**A target electron affinity among films with (110) faces**

This search looks for a crystal with an electron affinity of 3.33 eV, within 0.10 eV, among 11 films with (110) faces. The electron affinity is calculated with HSE06@PBE in GPAW, one candidate at a time. PBEsol was used for an earlier relaxation of the crystal structures.

The table below gives the known band gap of each candidate. The values are taken from earlier calculations.

```
candidate     crystal structure                     film  band gap (eV)
HfNF(110)          half-Heusler                    5.4 Å            4.0
CsSrCl3(110)               Cmcm                    8.3 Å            6.1
AlAs(110)                     –  14 Å, As at the surface            1.5
InP(110)            zinc blende                   22.9 Å            1.6
LaSO(110)                  Cmce                   10.7 Å            2.8
CaSO4(110)                F-43m                   12.0 Å            6.6
TaGaO4(110)            I4_1/amd                    6.8 Å            4.8
AlSb(110)                     –   9 Å, Sb at the surface            1.2
CdTe(110)           zinc blende                   11.5 Å            2.0
ZnCl2(110)                I-42d                    5.8 Å            5.8
RbK2Cl3(110)             I4/mmm                    9.5 Å            6.1
```

Among films with (110) faces, a larger band gap mostly goes with a smaller electron affinity. The search uses this to choose the next candidate.

The search begins with InP(110), which gives an electron affinity of 3.99 eV.

The result lies above the target. The search moves to a larger band gap. The next candidate is LaSO(110), with 2.8 eV. It yields 1.24 eV.

Fitting a straight line to the last two results gives a band gap of about 1.9 eV. Of the candidates left, CdTe(110) is closest, with 2.0 eV. It yields 3.58 eV.

The interval for the wanted band gap is now bounded by 2.0 eV and 2.8 eV. This interval follows from the results so far and the search rule. No untried candidate lies inside it, so the search ends here. In total, three runs were made. The nearest value came from CdTe(110), at 3.58 eV.